Reaching a chosen band gap in AlGaIn4Te3Se3 (single layer) by adjusting the biaxial strain in its plane

For AlGaIn4Te3Se3 (single layer), the biaxial strain in its plane giving a band gap of 2.07 eV within 0.03 eV is sought through r2SCAN calculations in VASP. We considered exclusively the values -1.5, -0.75, 0, +0.75 and +1.5 %.

Starting from 0 %, the result is 1.93 eV.

The value falls short of the target. Since a single run gives no direction, we try -1.5 % next, obtaining 2.23 eV.

Linear estimation from the last two points suggests about -0.70 %, so -0.75 % is run next, yielding 2.08 eV.

The result agrees with the target of 2.07 eV within the tolerance, and the search is complete.

The complete sequence of calculations is summarized in the following table, in order of execution.

| strain (%) | band gap (eV) |
|---|---|
| 0 | 1.93 |
| -1.5 | 2.23 |
| -0.75 | 2.08 |